# Adjusting biaxial strain in the (001) plane to reach a target volume per atom in Mg2ZnO3 (I4/mmm)

The aim of this series is to determine at which biaxial strain in the (001) plane the volume per atom of Mg2ZnO3 (I4/mmm) reaches 9.22 Å³, within 0.02 Å³. Calculations with rigid-ion Morse in LAMMPS are used to answer this. Runs are possible at -1.6, -0.8, 0, +0.8 and +1.6 % and at no other settings.

The initial run was made at −0.8 % and produced 9.28 Å³.

Because stretching a crystal usually gives it more volume, a value that is too high indicates which side of the range to pursue. The run at −1.6 % was chosen on that basis and yields 9.18 Å³.

The available settings do not permit a result within the tolerance. The results for −1.6 % and −0.8 %, which are adjacent, bracket the target of 9.22 Å³ without either falling inside the tolerance. The setting −1.6 % comes nearest, with 9.18 Å³, and linear interpolation gives an estimate of about −1.28 % for the target.